**Searching among crystals of two elements for a crystal with a chosen density of states near the Fermi level**

Which of 11 crystals of two elements reaches a density of states near the Fermi level of 0.235 states/eV per atom, within 0.010 states/eV per atom? To answer this, the density of states near the Fermi level is computed with PBE+D3 in GPAW for one candidate at a time. Before these calculations, the crystal structures had been relaxed with a different method, PBEsol.

The following table lists the known mean atomic mass of each candidate.

```
candidate             mean atomic mass (u)
ZnCu (CsCl type)                     64.46
MgPb (C2/m)                         115.75
SiC (NiAs type)                      20.05
AlPb (C2/m)                         117.09
CuSn4 (Ccce)                        107.68
SiC (WC type)                        20.05
Be2B (antifluorite)                   9.61
NaCd (Pmmn)                          67.70
Be2Ge (antifluorite)                 30.22
Cd2Au3 (C2/m)                       163.15
GaPb (C2/m)                         138.46
```

Earlier results for crystals of two elements indicate that a higher mean atomic mass mostly goes with a higher density of states near the Fermi level, and the workflow uses this to choose among the candidates. Starting the search, NaCd is calculated first and gives 0.389 states/eV per atom. Since the result lies above the target, a crystal with a lower mean atomic mass is taken next: Be2B, at 9.61 u, which gives 0.239 states/eV per atom. This crystal satisfies the target within the tolerance, which ends the search after two runs.